### Which pressure puts the lattice parameter c of TiCo4Ge (P-6m2) where we want it

The question is at which pressure the lattice parameter c of TiCo4Ge (P-6m2) reaches 4.818 Å, within 0.009 Å. I answered it with SevenNet-l3i5 calculations in SevenNet. Only the following settings are available for the runs: 0, 5, 10 and 20 GPa.

The first run, at 0 GPa, gives 4.986 Å. At this point the result is too high. The physics helps here: pressure usually shortens the lattice parameters. So 10 GPa is the sensible next step, and it returns 4.889 Å. From the last two results, a straight line hits the target at roughly 17.3 GPa. The nearest setting, 20 GPa, gives 4.813 Å. The result is within the tolerance around the target, which ends the search after three runs.